We want to know at which share of Ga replaced by In the density of Al2Ga3P5 (Cm) comes to 3.85 g/cm³, allowing 0.02 g/cm³ either way. MACE-MPA-0+D3(BJ) calculations in MACE will tell us. In this exercise, calculations are limited to 0, 33.3, 66.7, 83.3 and 100 %.

The first run, at 33.3 %, gives 3.61 g/cm³.

The result is too low, but a single run cannot tell us which way to move. A second run at 0 % gives 3.44 g/cm³.

The linear estimate from the last two runs is about 80 %. Of the available settings, 83.3 % is nearest. It gives 3.84 g/cm³.

That is close enough to the target of 3.85 g/cm³, and we stop after three runs.

For reference, the following table collects every run from this section in the order they were done.

| share replaced (%) | density (g/cm³) |
|---|---|
| 33.3 | 3.61 |
| 0 | 3.44 |
| 83.3 | 3.84 |